Which of 12 crystals of space group P3m1 has a mean nearest-neighbour distance of 2.493 Å, within 0.010 Å? This is found by calculations with PBE+D3(BJ) in VASP 6.6.1, one candidate at a time.

The mean atomic mass of each candidate is available beforehand. It is shown here.

| candidate | mean atomic mass (u) |
|---|---|
| W3SnSeS7 | 81 |
| Ga3In5Te2Se2S4 | 83 |
| CdTe | 120 |
| ZrHf2Se5S | 97 |
| ZrHfVS6 | 57 |
| Ga2In6Se5S3 | 82 |
| GaInSeS | 74 |
| NbBiI | 143 |
| TiSnSe3S | 73 |
| HfSeS | 97 |
| Al2Ga5InSe8 | 72 |
| AuBiSe2 | 141 |

Earlier results for crystals of space group P3m1 show that those with a higher mean atomic mass mostly have a larger mean nearest-neighbour distance. This is used to guide the choice.

First, AuBiSe2 is calculated. The result is 2.714 Å.

This is too high. So a crystal with a lower mean atomic mass is taken next: ZrHf2Se5S, with 97 u. It gives 2.644 Å.

The result is too high. A lower mean atomic mass is therefore sought. ZrHfVS6 is chosen (57 u), and it gives 2.487 Å.

The target of 2.493 Å is met by this crystal. The search stops here.